**WMoTe2S2 (P-6m2): setting the in-plane stress through the choice of biaxial strain in the (0001) plane**

I searched for the biaxial strain in the (0001) plane that gives WMoTe2S2 (P-6m2) an in-plane stress of 1.45 GPa, accepting a deviation of 0.30 GPa. All runs used MACE-MPA-0+D3(BJ) with MACE. It should be said that the calculations are restricted to -1.5, -0.75, +0.75 and +1.5 %.

At +1.5 %, the calculation gives 2.49 GPa.

At this point the result is too high. It is known that more stretching needs more tensile stress, so the search moves to +0.75 %. This gives 1.26 GPa.

This lies within the tolerance, so the search ends here.

By interpolating the calculated results, the setting for exactly 1.45 GPa comes out at approximately +0.866 %.